Using VASP with PBEsol, a series of runs is made to locate the strain along [001] under uniaxial stress at which the minimum direct gap of Si2C3 (I-4m2) matches 1.514 eV to within 0.010 eV. The set of permitted settings is limited to -2.4, -1.2, 0, +1.2 and +2.4 %, and any run must use one of these.

Starting at 0 % yields 1.433 eV.

This is below the target, and a single run does not show which way to move, so a second run is made at +2.4 %. It gives 1.551 eV.

Fitting a straight line to the last two results puts the target at roughly +1.6 %. The closest setting that can be used is +1.2 %, and it gives 1.493 eV.

The search ends without a match. Settings +1.2 % and +2.4 % are neighbours, and their results bracket the target of 1.514 eV, yet both fall outside the tolerance. Of the two, +1.2 % comes closest, with 1.493 eV, and linear interpolation puts the target at roughly +1.6 %.